Task: find which of 8 films that contain tellurium had a work function of 4.71 eV, within 0.02 eV. The work function was calculated with PBEsol in VASP, one candidate at a time.

Values of mean nearest-neighbour distance from earlier calculations, one per candidate:

```
candidate          crystal structure    film  mean nearest-neighbour distance (Å)
NiTe2(10-10)               CdI2 type  13.3 Å                                2.510
PdPtTe4(001)                  P2_1/c   9.9 Å                                2.684
Sb2Te3(010)                     Immm   6.2 Å                                2.869
GaIn2Te2Se(11-20)               P3m1   6.3 Å                                2.769
TaReTe2S2(110)                  Imm2   5.1 Å                                2.455
MnTe(11-20)                NiAs type   4.1 Å                                2.706
Eu2TeS(110)                   P4/mmm   9.1 Å                                2.936
Mn3FeTe4(10-10)                P-3m1   7.1 Å                                2.613
```

Guide for the choice: in earlier results for films that contain tellurium, those with a larger mean nearest-neighbour distance mostly had a smaller work function.

Run 1 was on Mn3FeTe4(10-10). The work function came to 4.54 eV. To bring the value up toward the target, a smaller mean nearest-neighbour distance was tried: NiTe2(10-10), at 2.510 Å, which gave 4.70 eV. The value fell within the tolerance, so the search ended with this crystal.